## Searching films that contain antimony for a chosen density of states near the Fermi level

Our target is a density of states near the Fermi level of 1.006 states/eV per atom, with a tolerance of 0.030 states/eV per atom, somewhere among 12 films that contain antimony. We calculate the candidates one by one with r2SCAN in the unnamed plane-wave code. We start from the mean nearest-neighbour distance of the candidates, taken from earlier calculations and collected in the table below.

| candidate | crystal structure | film | mean nearest-neighbour distance (Å) |
|---|---|---|---|
| Cu3SbSe4(100) | I-42m | 8.4 Å | 2.3875 |
| TiSb2(101) | – | 11 Å, Sb at the surface | 2.8060 |
| In2SbP(11-20) | – | 8 Å, P at the surface | 2.7097 |
| Li2PtSb(110) | F-43m | 9.0 Å | 2.6190 |
| Cu7Sb2(110) | – | 11 Å, Sb at the surface | 2.5189 |
| Ti5Sn2Sb8(101) | – | 11 Å, Sn at the surface | 2.7877 |
| PaSb2(100) | P4/nmm | 4.3 Å | 3.0448 |
| In3SbTe2(100) | Immm | 6.5 Å | 2.9680 |
| NiSbS(001) | P2_13 | 8.8 Å | 2.3620 |
| Sc2Sb(101) | P4/nmm | 7.3 Å | 2.8534 |
| Ti5Al2Sb8(101) | – | 11 Å, Al at the surface | 2.7689 |
| Cu3Ag3Sb2(100) | – | 9 Å, Ag at the surface | 2.6408 |

To choose the next candidate, the workflow relies on earlier results for films that contain antimony: in these, a larger mean nearest-neighbour distance mostly comes with a higher density of states near the Fermi level.

We start with TiSb2(101), which gives 0.555 states/eV per atom. The target lies above this result, so the search continues with PaSb2(100), which has a larger mean nearest-neighbour distance of 3.0448 Å. It yields 1.000 states/eV per atom. This crystal therefore meets the target of 1.006 states/eV per atom, and the search is complete after two runs.